We searched 11 crystals that contain sodium for an effective electron mass of 0.533 mₑ within 0.010 mₑ, calculating one candidate at a time with LDA in GPAW.

The band gap of each candidate is known from earlier calculations and listed below.

| candidate | band gap (eV) |
|---|---|
| NaLiS (P4/nmm) | 3.2 |
| Na2H2SeO (Pm) | 2.1 |
| NaCaP (P-62m) | 1.3 |
| CsNa5S6 (Amm2) | 0.6 |
| NaInF4 (R-3m) | 4.3 |
| NaSrP (P-62m) | 1.2 |
| NaGaF4 (R-3m) | 4.4 |
| NaLi5Cl6 (C2/m) | 6.2 |
| NaLaSn2O6 (Fm-3m) | 2.1 |
| NaTlF4 (R-3m) | 2.8 |
| NaInO2 (R-3m) | 2.2 |

For crystals that contain sodium, earlier results mostly pair a larger band gap with a larger effective electron mass, and this guides the search.

We start with NaCaP, which gives 0.290 mₑ.

Since the value is too low, we pick NaGaF4 with its larger band gap (4.4 eV) and obtain 0.534 mₑ.

The result is within tolerance, so this is the crystal sought, and the search ends after two runs.